Calculations with r2SCAN in VASP were used to find the biaxial strain in the (010) plane that brings the density of TaNb3P4 (Pmm2) to 7.41 g/cm³ within 0.02 g/cm³. The computed settings are restricted to -1.2, 0, +1.2 and +2.4 %.

The initial calculation at 0 % yields 7.63 g/cm³. The value obtained so far is too high, and stretching a crystal usually lowers its density. The search therefore moved to +1.2 %, where the result is 7.52 g/cm³. A straight line through the last two runs reaches the target at about +2.4 %. The nearest available setting is +2.4 %, which gives 7.41 g/cm³. The result agrees with the target of 7.41 g/cm³ within the tolerance, so no further runs were made.